For Ge2TeS (Cm), an in-plane stress of -0.6 GPa is wanted, within 0.1 GPa. The biaxial strain in the (001) plane that gives it is found from r2SCAN calculations in GPAW. No settings other than -2, -1, +1 and +2 % can be used for the runs.

The starting point is +2 %. There, 1.0 GPa is found.

The present value is too high. The side to search is set by a known relation: more stretching needs more tensile stress. Accordingly -1 % is used. It yields -0.6 GPa. With this, the tolerance is met after two runs. No further runs are made.